## Finding the biaxial strain in the (001) plane that gives Nb6InPb (Pm-3) a chosen density

Using PBEsol in GPAW 26.7.0, we look for the biaxial strain in the (001) plane that brings the density of Nb6InPb (Pm-3) to 10.22 g/cm³, within 0.03 g/cm³. Calculations are available at -3, -1.5, 0, +1.5 and +3 % and at no other settings.

At +1.5 %, the first run gives a value of 9.79 g/cm³. To correct a value that is too low, we use the fact that stretching a crystal usually lowers its density. This leads to -1.5 %, and the run gives 10.08 g/cm³.

Following a straight line through the last two points, the target should lie near -2.9 %. So the next run is at -3 %, the closest setting, and gives 10.24 g/cm³. That is close enough to 10.22 g/cm³, and no further runs are needed.